To find which of 13 films that contain lead reached an electron affinity of 3.72 eV, within 0.03 eV, candidates were calculated singly with HSE06@PBE in GPAW 26.7.0. The atomic positions and cells came from an earlier relaxation with r2SCAN.

Below are the candidates together with their band gap, as found in earlier calculations.

| candidate | crystal structure | film | band gap (eV) |
|---|---|---|---|
| Pb2TeSe(001) | C2/m | 7.3 Å | 0.67 |
| PbSO3(010) | P2_1/m | 8.0 Å | 3.65 |
| PbF2(010) | Pnma | 3.9 Å | 5.98 |
| CdPbSeS(10-10) | P6_3mc | 10.7 Å | 2.13 |
| PbTe(001) | rock salt | 16.1 Å | 1.22 |
| MgPbSeS(11-20) | P-6m2 | 3.9 Å | 2.75 |
| PbS(110) | rock salt | 12.5 Å | 1.70 |
| MgPb2Te2Se(110) | I4mm | 9.4 Å | 1.18 |
| Pb6Te5Se(10-10) | P-3m1 | 3.9 Å | 0.91 |
| PbSe(001) | rock salt | 15.5 Å | 1.09 |
| Pb2SeS(11-20) | R-3m | 8.6 Å | 1.80 |
| Pb7SeS6(100) | C2/m | 8.6 Å | 1.17 |
| PbSnS2(010) | Amm2 | 10.3 Å | 1.53 |

Earlier results for films that contain lead showed that those with a larger band gap mostly had a smaller electron affinity, and this guided the choice.

Pb2SeS(11-20) was calculated first. Its electron affinity came to 3.23 eV. Since the value was below the target, Pb2TeSe(001) was tried next, with a smaller band gap of 0.67 eV. The result was 3.74 eV. With that result, the search had found its crystal after two runs.